Which of these 11 crystals that contain caesium has a band gap of 7.43 eV, within 0.20 eV? To find out, we calculate the band gap candidate by candidate, with PBE0 in VASP. We take the crystal structures as relaxed earlier with PBEsol.

The following table shows the mean atomic mass for all candidates, taken as known.

| candidate | structure | mean atomic mass (u) |
|---|---|---|
| Cs2Pb2IBr2Cl3 | Pmm2 | 107.33 |
| Cs4LiV2AgO8 | Cm | 54.77 |
| CsTiTlF6 | P3m1 | 55.46 |
| Cs2TiCl6 | Fm-3m | 58.49 |
| CsMgCl3 | P6_3/mmc | 52.71 |
| Cs4TiSnCl12 | P4/mmm | 62.42 |
| Cs2GaCuCl6 | P-3m1 | 61.18 |
| Cs2KTeH | P4/mmm | 86.71 |
| CsRbSnI3Br3 | C2 | 106.39 |
| CsMg2TlCl6 | P-6m2 | 59.86 |
| Cs2CuSbF6 | P4/mmm | 56.51 |

In earlier results for crystals that contain caesium, crystals whose mean atomic mass is higher mostly have a band gap that is smaller. This gives us a reasonable order in which to try the candidates.

The first candidate is Cs2GaCuCl6, and its band gap comes out as 3.47 eV.

Since the value is too low, the next candidate should have a lower mean atomic mass. We take CsMgCl3, with 52.71 u, which gives 7.55 eV.

That matches the target of 7.43 eV, so this is the crystal we wanted, and the search is complete after two runs.